Crystals of space group I-4: screening by effective electron mass

For 12 crystals of space group I-4, the question is which one has an effective electron mass of 0.474 mₑ within 0.090 mₑ. Runs use PBEsol with GPAW 26.7.0, one crystal at a time. Earlier calculations give the band gap of each candidate, listed below.

```
candidate	band gap (eV)
Cd2SiGeP4	1.230
Ga4SiGeSe2	0.627
ZrHfSn2O8	3.122
MgCdSn2P4	0.858
CaIn2Se4	1.452
MgSO4	5.637
Zn2CdHgTe4	0.525
Be2SiSnAs4	0.580
Ga2CdS4	2.104
BaSrHfSnO6	4.039
LiZnPTe4	0.370
BaCaWMoO8	3.713
```

Among crystals of space group I-4, a larger band gap has mostly gone with a larger effective electron mass in earlier results. The choice of the next candidate relies on this, within crystals of space group I-4 only.

First candidate: Ga4SiGeSe2, giving 0.044 mₑ. Too low: the search moves to a larger band gap, choosing Cd2SiGeP4 (1.230 eV). The result is 0.235 mₑ. Drawing a straight line through the last two results gives a band gap near 1.985 eV. Ga2CdS4, with 2.104 eV, is the closest left and gives 0.207 mₑ. Contrary to the rule of thumb, Ga2CdS4 moves the result away from the target, which shows that the band gap is not the only factor. The search continues. The next candidate, ZrHfSn2O8, has a larger band gap of 3.122 eV and gives 0.419 mₑ. This crystal is the one sought, and the search ends after four runs.